At which biaxial strain in its plane does the film height of ZrHfSe2S2 (single layer) reach 2.945 Å, within 0.005 Å? This is answered here by calculations with PET-OMat-S+D3(BJ) in UPET. For reference, the available settings are 0, +1, +2 and +3 %, and no others.

A first run is made at 0 %. The result is 3.054 Å.

A value above the target at the outermost setting leaves settings on one side only. The next, +1 %, yields 3.019 Å.

A linear estimate from the last two runs puts the target near +3.1 %. The closest setting that can be used is +3 %, and it gives 2.948 Å.

The value is now close enough to 2.945 Å, and the search ends after three runs.